The question is which biaxial strain in the (001) plane brings the band gap of CdSe (zinc blende) to 0.336 eV, within 0.007 eV. It is answered with PBEsol in VASP. The data set covers 0, +0.8, +1.6 and +2.4 % and no other settings.

We start at 0 %. This gives 0.475 eV. At the end setting of the first run, the value was too high. So the search can only move one way. +0.8 % comes next, with a result of 0.426 eV. A straight line through the last two runs reaches the target at about +2.27 %. The nearest available setting is +2.4 %. It gives 0.335 eV. This matches the target of 0.336 eV within the tolerance. The search stops after three runs.